### A wanted minimum direct gap among crystals that contain titanium

One candidate at a time, PBEsol+U calculations in the unnamed code give the minimum direct gap of 15 crystals that contain titanium until one reaches 2.5 eV, within 0.1 eV. Known from earlier calculations, the mean nearest-neighbour distance values of the candidates are as follows.

| candidate | structure | mean nearest-neighbour distance (Å) |
|---|---|---|
| Zr2HfTiS8 | P-4m2 | 2.51 |
| Ba2TiPbO6 | P4/mmm | 2.18 |
| TiSnPb2O6 | P4/mmm | 2.13 |
| TiSiO4 | F-43m | 1.65 |
| HfTiO4 | P4/mmm | 2.12 |
| Ba2TiSnO6 | Fm-3m | 2.16 |
| BaCaTi2O6 | Fm-3m | 2.12 |
| HfTiPb2O6 | P4mm | 2.05 |
| Sr2TiGeO6 | Fm-3m | 2.07 |
| KLaTi2O6 | P4/mmm | 2.09 |
| Zr2HfTiSe8 | P-4m2 | 2.66 |
| Zr2HfTiO8 | P-4m2 | 2.03 |
| HfTiO4 | P-4m2 | 1.99 |
| ZrTi3O8 | C222 | 1.95 |
| HfTiO4 | I4_1/a | 1.90 |

The choice rests on earlier results for crystals that contain titanium. There, the minimum direct gap is mostly smaller where the mean nearest-neighbour distance is larger.

The first candidate is Zr2HfTiO8. Its minimum direct gap comes out as 2.8 eV. Above target, so KLaTi2O6 is chosen for its larger mean nearest-neighbour distance of 2.09 Å. It yields 2.4 eV. This is the crystal that was looked for.